Locating a target transverse speed of sound within crystals of three elements

The search concerns which of 11 crystals of three elements has a transverse speed of sound of 2.61 km/s to within 0.05 km/s. Candidates are evaluated one by one using r2SCAN in GPAW. Earlier calculations provide the volume per atom of every candidate, and these values are collected below.

| candidate | structure | volume per atom (Å³) |
|---|---|---|
| LiTaRu2 | Heusler | 14.107 |
| ZnCuS2 | P-4m2 | 18.404 |
| CdGeP2 | I-42d | 22.475 |
| NaAuTe | P6_3/mmc | 26.680 |
| Li2CuPb | F-43m | 16.395 |
| ScAuSn | half-Heusler | 22.558 |
| LiGa2Ni | Heusler | 12.498 |
| LiInSn | half-Heusler | 25.286 |
| K2PtCl6 | Fm-3m | 25.677 |
| CdSnSb2 | I-42d | 34.815 |
| HfPtSi | half-Heusler | 18.688 |

Among crystals of three elements, a lower transverse speed of sound has mostly been found together with a larger volume per atom in earlier work. The selection is guided accordingly.

For K2PtCl6, chosen as the starting candidate, the transverse speed of sound is found to be 1.70 km/s.

As the result is too low, LiGa2Ni is calculated next, its volume per atom of 12.498 Å³ being smaller. It yields 2.86 km/s.

Taking a straight line through the preceding two results, a volume per atom near 15.338 Å³ is predicted. Among the remaining crystals, Li2CuPb (16.395 Å³) is nearest and yields 2.01 km/s.

Linear estimation based on the last two results indicates a volume per atom of roughly 13.644 Å³. The candidate nearest to this, LiTaRu2 at 14.107 Å³, results in 2.46 km/s.

The wanted crystal could not be located among the candidates examined. It is inferred from the results and the governing rule that its volume per atom lies between 12.498 Å³ and 14.107 Å³, a range in which no untried candidate is found. Across the four runs performed, the closest value, 2.46 km/s, was computed for LiTaRu2.